Matching a wanted longitudinal speed of sound across crystals that contain silicon

Sought among 14 crystals that contain silicon: a longitudinal speed of sound of 9.07 km/s, within 0.20 km/s. Candidates are calculated one at a time with GFN1-xTB in tblite. Earlier calculations give the mean nearest-neighbour distance of each candidate:

```
candidate           mean nearest-neighbour distance (Å)
SiGe3 (P-4m2)                                    2.4800
SiGe (P-3m1)                                     2.4541
Si5SnN8 (I-4)                                    1.7731
Si3Ge5SnPb (P1)                                  2.4953
TaSi5C6 (P31m)                                   1.9470
Si4GeSn (Pmma)                                   2.4459
Si3Ge2PbC2 (Cmm2)                                2.1417
Si3Ge4Sn (P-43m)                                 2.4809
Si6GeSn5 (Cm)                                    2.4610
Si7PbC8 (F-43m)                                  1.9498
Si5GeSn2 (P3m1)                                  2.4822
Si9Ge2PbC12 (P3m1)                               1.9453
SiGeSn2 (P-4m2)                                  2.6191
Si2Ge4SnPb (I-4)                                 2.5095
```

Earlier results for crystals that contain silicon show that a larger mean nearest-neighbour distance mostly goes with a lower longitudinal speed of sound. This guides the choice of candidates.

For SiGe, the first candidate, longitudinal speed of sound is 5.95 km/s. Since the target is undershot, the next candidate is Si9Ge2PbC12, whose mean nearest-neighbour distance is smaller at 1.9453 Å, and it returns 8.99 km/s. This crystal is the one looked for, and the search ends here.